Finding the pressure that gives Al6CoCu4Ru (P2/m) a chosen lattice parameter c

Calculations with MACE-MPA-0, run in MACE, can tell us at which pressure the lattice parameter c of Al6CoCu4Ru (P2/m) comes to 7.15 Å, within a tolerance of 0.01 Å. Only the following settings can be computed: 0, 1.5, 3, 4.5 and 6 GPa.

The search opens at 0 GPa, with a result of 7.19 Å. It is known that pressure usually shortens the lattice parameters. Because the result obtained so far is too high, the next run uses 1.5 GPa, and it yields 7.15 Å. The target of 7.15 Å has now been reached closely enough, and the search finishes after two runs.